# Matching a prescribed formation energy within a set of crystals of space group I4/mmm

Which of 8 crystals of space group I4/mmm has a formation energy of 0.1381 eV/atom, within 0.0300 eV/atom? We calculate formation energy for one candidate at a time, at the SevenNet-l3i5 level with SevenNet. From earlier calculations, the mean nearest-neighbour distance of every candidate is already known and is given in the following table.

```json
[
  {"candidate": "Cd2PbO4", "mean nearest-neighbour distance (Å)": 2.11},
  {"candidate": "Cd4CBr4", "mean nearest-neighbour distance (Å)": 2.70},
  {"candidate": "Cr2In", "mean nearest-neighbour distance (Å)": 2.55},
  {"candidate": "Cd4CI4", "mean nearest-neighbour distance (Å)": 2.83},
  {"candidate": "Hf2Ag", "mean nearest-neighbour distance (Å)": 3.02},
  {"candidate": "TaNb2C3", "mean nearest-neighbour distance (Å)": 2.24},
  {"candidate": "Al6Co", "mean nearest-neighbour distance (Å)": 2.66},
  {"candidate": "Cd4CCl4", "mean nearest-neighbour distance (Å)": 2.62}
]
```

The choice of candidates relies on a trend from earlier results for crystals of space group I4/mmm: a larger mean nearest-neighbour distance mostly goes with a higher formation energy.

First in line is Cd2PbO4, with a formation energy of -0.6259 eV/atom.

Since the value is too low, Cd4CI4 is tried next, having a larger mean nearest-neighbour distance of 2.83 Å. It yields 0.1283 eV/atom.

This crystal is the one sought, and the search ends after two runs.